Locating a wanted Debye temperature among crystals of three elements

Calculations with PBEsol in the unnamed plane-wave code are used to search 11 crystals of three elements for one whose Debye temperature comes to 571 K, allowing a deviation of 20 K, with one candidate calculated at a time.

The table below gives the volume per atom of the candidates, taken from earlier calculations.

| candidate | structure | volume per atom (Å³) |
|---|---|---|
| B3Sb2As | P3m1 | 16.363 |
| MnCo2Si | Heusler | 10.744 |
| HfZn3Al3 | R-3m | 17.645 |
| ThCs2F6 | P-62m | 18.913 |
| TaCu3Te4 | P-43m | 25.127 |
| TaAgO3 | R-3c | 11.952 |
| Ta2MoN3 | P-6m2 | 10.404 |
| Ti2SiN | R3m | 12.023 |
| TiTaAl4 | Amm2 | 15.659 |
| TiCuMo | P4/nmm | 14.186 |
| YHfN2 | R-3m | 12.623 |

For crystals of three elements, earlier results indicate that a larger volume per atom mostly comes with a lower Debye temperature. This relation is used to direct the search.

The search opens with Ti2SiN, for which the Debye temperature comes to 736 K. Because the value exceeds the target, B3Sb2As is tried next, since its volume per atom of 16.363 Å³ is larger. It returns 522 K. The last two results, joined by a straight line, point to a volume per atom of about 15.369 Å³. The search therefore continues with TiTaAl4, whose volume per atom of 15.659 Å³ is the closest among those left, and obtains 501 K. With TiTaAl4, the result moves away from the target rather than towards it, indicating that the volume per atom is not the whole story. The search continues with the remaining candidates. Because the value is below the target, TiCuMo is tried next, since its volume per atom of 14.186 Å³ is smaller. It returns 447 K. The outcome for TiCuMo goes against the rule of thumb, since it lies further from the target, and so the volume per atom cannot be all that matters. The search carries on. Because the value is below the target, YHfN2 is tried next, since its volume per atom of 12.623 Å³ is smaller. It returns 581 K. This crystal is therefore the one that was sought, and the search ends here.